Using Quantum ESPRESSO with PBE, I went through 14 crystals of space group C2/c that contain oxygen one at a time to find one with a minimum direct gap of 3.385 eV, within 0.200 eV.

Here is the volume per atom for each candidate, taken from earlier calculations.

```
candidate  volume per atom (Å³)
Zn3Sb2O8                   15.9
K2SiO3                     18.8
SiO2                       15.5
K2CO3                      16.4
CaMgSi2O6                  11.4
ScTaO4                     11.3
CdP2O6                     13.6
Al2SiO5                     8.7
LiNbO3                     12.4
NaGaSi2O6                  10.9
Li2PbO2                    15.0
GeO2                       16.6
Cu2GeO2                    13.3
Cu2PbO2                    15.6
```

Past results on crystals of space group C2/c that contain oxygen point one way. A larger volume per atom usually comes with a smaller minimum direct gap, and that helps decide what to try.

Candidate 1 is CdP2O6, with a minimum direct gap of 3.913 eV. Too high. Going to a larger volume per atom, I picked SiO2 (15.5 Å³), which gives 5.619 eV. Against the rule of thumb, SiO2 moved away from the target. Volume per atom is a guide, not the whole story. Since the result exceeds the target, K2SiO3 follows, with a larger volume per atom of 18.8 Å³, and yields 2.763 eV. The result is below the target, so the next candidate should have a smaller volume per atom. GeO2 has 16.6 Å³ and comes out at 3.409 eV. This crystal fits the target of 3.385 eV. The search ends here.